# Search for the strain along [010] under uniaxial stress that yields a target band gap in WSeS (Cm)

The strain along [010] under uniaxial stress required for the band gap of WSeS (Cm) to reach 1.34 eV, within a tolerance of 0.01 eV, is located by a series of GLLB-SC runs in GPAW. The crystal structures were not relaxed in these calculations but taken from a prior relaxation with PBE+D3(BJ). Calculations were restricted to -1.5, 0, +1.5 and +3 %.

An initial run at 0 % yields 1.36 eV. Being too high, this value is followed by a second run at +3 %, which is needed to determine the direction of change and gives 1.28 eV. The target is bracketed by the runs at 0 % and +3 %. An intermediate setting, +1.5 %, gives 1.34 eV. This result is within the tolerance, so the search was concluded.

A complete list of the runs, in order of execution, is provided in the following table.

| strain (%) | band gap (eV) |
|---|---|
| 0 | 1.36 |
| 3 | 1.28 |
| 1.5 | 1.34 |